Runs at different values of the biaxial strain in the (0001) plane were performed with PBE in VASP in order to bring the density of VMoN2 (P-6m2) to 7.733 g/cm³, within 0.020 g/cm³. Only the settings -1, 0, +1 and +2 % could be sampled in the runs.

The first calculation, at -1 %, gives 7.841 g/cm³. Because stretching a crystal usually lowers its density, and the current value is too high, the search was moved to +1 %. There, 7.609 g/cm³ was obtained. The straight line through the two latest values crosses the target at roughly -0.1 %. Accordingly, 0 % is chosen as the nearest available setting, and 7.723 g/cm³ is obtained. The target value, 7.733 g/cm³, is thus reached within the tolerance, and the search was stopped.